**Screening of crystals of the ReO3 type for a prescribed elastic constant C11**

Among 9 crystals of the ReO3 type, a crystal with an elastic constant C11 of 170.79 GPa (tolerance 20.00 GPa) is sought. Each candidate is calculated separately with PET-OMAD-S in UPET 0.3.1. Values of volume per atom for all candidates are available from earlier calculations and are given in the table.

```
candidate  volume per atom (Å³)
WS3                      24.978
WO3                      13.781
ScF3                     16.279
YF3                      20.346
ReO3                     13.163
BiF3                     23.121
OsO3                     12.953
WSe3                     29.143
AlF3                     11.799
```

Among crystals of the ReO3 type, a larger volume per atom has mostly gone with a lower elastic constant C11 in earlier results. The next candidate is chosen on this basis. Starting with YF3, the calculation yields an elastic constant C11 of 201.91 GPa. Since the value exceeds the target, the search moves to a larger volume per atom. BiF3, at 23.121 Å³, gives 170.10 GPa. The search is complete: the crystal sought has been identified after two runs.